# Step by step: screening crystals of space group Cm for their band gap

Our question: among 13 crystals of space group Cm, which one has a band gap of 3.00 eV, to within 0.10 eV? Each candidate is calculated separately with LAK in VASP. The structures used here were relaxed beforehand with LDA, another method.

We already have the mean atomic mass for all the candidates, as listed here.

```
candidate       mean atomic mass (u)
Cs2Hg2Sb2Se3S3                 103.6
AlGa2InAs4                      72.6
AlGaIn2O6                       42.2
Bi3SbTe5Se                     146.6
PbGeO3                          65.6
YGaInN3                         52.6
In2IBr                         109.1
AlGa2InSb4                      96.0
GaInSe3                         84.3
CrPdSeO                         63.3
Sc2AlGaO6                       28.3
YAlGaN3                         37.9
Si5Sn3                          62.1
```

For crystals of space group Cm, earlier results suggest that a higher mean atomic mass usually goes with a smaller band gap. This helps us decide which candidate to try.

Starting with Si5Sn3, we get a band gap of 0.00 eV.

The result is below the target. Following the rule of thumb, we move to a lower mean atomic mass and choose Sc2AlGaO6 (28.3 u), which gives 4.94 eV.

If the mean atomic mass and the result were linked by a straight line, the target would sit at about 41.6 u. We choose AlGaIn2O6, whose mean atomic mass of 42.2 u is closest, and get 2.75 eV.

From a linear estimate through the last two points, the target lay near a mean atomic mass of 40.6 u. The nearest candidate left was YAlGaN3, with 37.9 u. Its result was 2.99 eV.

This lies within the tolerance, so the search ends with this crystal.